### Searching crystals that contain nitrogen for a target density

The goal is a density of 8.272 g/cm³, within 0.200 g/cm³, found among 13 crystals that contain nitrogen. The density of each candidate is calculated in turn with PET-MAD-S 1.6 in UPET. The candidates and their known mean atomic mass are as follows.

| candidate | mean atomic mass (u) |
|---|---|
| GaIn3N4 (P-43m) | 59 |
| Zr2TaN3 (I4/mmm) | 68 |
| Al2AsN (Pmn2_1) | 36 |
| HfSi2Ge3N8 (Pm) | 40 |
| Zr4HfC2N3 (Cm) | 61 |
| TiMoCN (R3m) | 42 |
| HfTiN2 (R-3m) | 64 |
| Si5PbN8 (I-4) | 33 |
| ZrHfN2 (R3m) | 74 |
| TaNbN (P1) | 96 |
| Ga2BiN3 (Cm) | 65 |
| HfSi2Ge3N8 (C2) | 40 |
| ZrTi7N4 (Amm2) | 40 |

Earlier results for crystals that contain nitrogen show that those with a higher mean atomic mass mostly have a higher density. We use this to choose the next candidate. For HfSi2Ge3N8 (C2), the first candidate, the calculation gives 6.003 g/cm³. The value falls short, so we pick GaIn3N4, with a higher mean atomic mass of 59 u. Its result is 6.760 g/cm³. That is too low, so next is a crystal with a higher mean atomic mass. This is ZrHfN2, at 74 u, and it gives 8.232 g/cm³. That matches 8.272 g/cm³ within the tolerance, so this is our crystal.